Selection by Debye temperature within crystals that contain thorium

Among 12 crystals that contain thorium, a crystal is sought whose Debye temperature lies within 5.00 K of 146.46 K. The Debye temperature is obtained candidate by candidate from SevenNet-l3i5 calculations in SevenNet 0.13.0.

The mean nearest-neighbour distance of each candidate is known from earlier calculations and is listed below.

| candidate | mean nearest-neighbour distance (Å) |
|---|---|
| Th5Sn3 (P6_3/mcm) | 3.23 |
| ThFeSe3 (Cmcm) | 2.57 |
| ThAsTe (P4/nmm) | 3.12 |
| ThN (rock salt) | 2.59 |
| Th4AsP3Te4 (I-42m) | 3.03 |
| Th3Pb2 (P4/mbm) | 3.27 |
| ThNiSn (half-Heusler) | 2.85 |
| ThSeO (P4/nmm) | 2.65 |
| ThZnSe3 (Cmcm) | 2.73 |
| Th2Al (I4/mcm) | 3.10 |
| ThPdSn (half-Heusler) | 2.95 |
| Th5Sb3 (P6_3/mcm) | 3.18 |

The choice among the candidates draws on earlier results for crystals that contain thorium, in which those with a larger mean nearest-neighbour distance mostly have a lower Debye temperature. The first candidate is Th2Al, whose Debye temperature comes out as 165.88 K. Since the value exceeds the target, the next candidate was chosen with a larger mean nearest-neighbour distance. This is Th5Sb3, at 3.18 Å, and the result was 153.61 K. A linear estimate from the last two results suggests a mean nearest-neighbour distance of roughly 3.23 Å. The closest remaining candidate is Th5Sn3, with 3.23 Å, whose calculation yielded 141.87 K. This crystal meets the requirement, and the search is accordingly closed.